The task is to find, among 13 crystals that contain germanium, one whose formation energy equals -1.648 eV/atom to within 0.100 eV/atom. Candidates are calculated one after another with optB86b-vdW, using VASP 6.6.1. The table below lists the candidates together with their volume per atom, as obtained in earlier calculations.

| candidate | volume per atom (Å³) |
|---|---|
| W2SiGeO8 (Cmm2) | 10.015 |
| Ge2SnPb5C4 (P3m1) | 22.248 |
| GeSnAs2 (I-42d) | 24.891 |
| Ti3Co3Si2Ge (P-62m) | 13.092 |
| GeSn2C (P3m1) | 21.678 |
| NiMoGe (I4mm) | 13.471 |
| SiGePb2O8 (Cmm2) | 11.459 |
| PtMoGe (I4mm) | 15.526 |
| TiNi4Ge3 (Im-3m) | 12.692 |
| MnFeNi2Ge2 (P-3m1) | 12.193 |
| GePb2C (R3m) | 25.872 |
| Cr3Ge (P6_3/mmc) | 12.126 |
| SiGe7 (P3m1) | 23.371 |

Among crystals that contain germanium, previous calculations indicate that a larger volume per atom usually goes with a higher formation energy. This trend informs which candidate to examine next. Calculated first, TiNi4Ge3 has a formation energy of -0.278 eV/atom. With the value above the target, W2SiGeO8 is chosen for its smaller volume per atom of 10.015 Å³. Its result is -2.065 eV/atom. A linear estimate from the last two results gives a volume per atom of about 10.640 Å³. SiGePb2O8 is nearest among those left. Its volume per atom is 11.459 Å³, and it gives -1.581 eV/atom. With this value close to -1.648 eV/atom, the search has found its crystal after three runs.